## What biaxial strain in the (001) plane brings ZnCdTeSe (Pmm2) to the wanted band gap

The task is to find the biaxial strain in the (001) plane at which ZnCdTeSe (Pmm2) has a band gap of 0.43 eV, to within 0.01 eV. The band gap is calculated with LDA in VASP. The available settings are -2, -1, 0, +1 and +2 %, and no other values can be run.

Starting at 0 %, we obtain 0.49 eV.

The first result exceeds the target. A second point is needed to see the direction, so we calculate at +1 % and get 0.51 eV.

The linear estimate from the last two runs is about -3.0 %. The closest setting we can use is -2 %, and there the result is 0.43 eV.

That result is close enough to 0.43 eV, and the search stops after three runs.